The question is at which biaxial strain in the (001) plane the mean nearest-neighbour distance of Si2GeC (P-4m2) comes to 2.0460 Å to within 0.0020 Å. It is answered by calculations with PET-OMAD-S in UPET 0.3.1. The protocol allows calculations at -2, -1, 0, +1 and +2 % and at no intermediate or further settings.

The first run is made at 0 % and gives 2.0639 Å.

The current result is too high. It is known that stretching a crystal usually moves its atoms apart, so the search moves to -2 %, where the value is 2.0452 Å.

The result agrees with the target of 2.0460 Å to within the tolerance, so the search is complete after two runs.